### Worked example: choosing from crystals that contain bromine by shear modulus

Here we search 12 crystals that contain bromine for a shear modulus of 29.9 GPa, allowing 0.7 GPa either way. Every calculation is a PBEsol run in GPAW 26.7.0, made for one candidate before moving on.

Earlier calculations have provided the mean nearest-neighbour distance for every candidate. These are collected in the following table.

```
candidate      structure  mean nearest-neighbour distance (Å)
CsTiTlBr6           P3m1                                 2.70
RbSn2AsBr2         P-6m2                                 3.11
LiCrPBr             P3m1                                 2.51
MnInBr3              R3m                                 2.71
Cs2Cd2Br5Cl       I4/mmm                                 2.92
Cs2AgAsBr6         Fm-3m                                 2.90
Sr2H2BrCl           P4mm                                 2.68
CsPbBr2Cl         P4/mmm                                 3.11
CsSrBr2Cl             Pm                                 3.04
Cs2InAgBr2Cl4     I4/mmm                                 2.81
BaNa2BrN          P4/mmm                                 2.65
Tl3Br2Cl           P-6m2                                 3.22
```

Earlier results for crystals that contain bromine show that those with a larger mean nearest-neighbour distance mostly have a lower shear modulus. We use this to guide the choice. Starting with RbSn2AsBr2, the calculation gives 12.7 GPa. Too low, so a smaller mean nearest-neighbour distance is wanted. We take BaNa2BrN (2.65 Å), which yields 21.3 GPa. Since the value is too low, we choose LiCrPBr, with a smaller mean nearest-neighbour distance of 2.51 Å, and obtain 29.7 GPa. This is the crystal we were looking for, so the search ends here.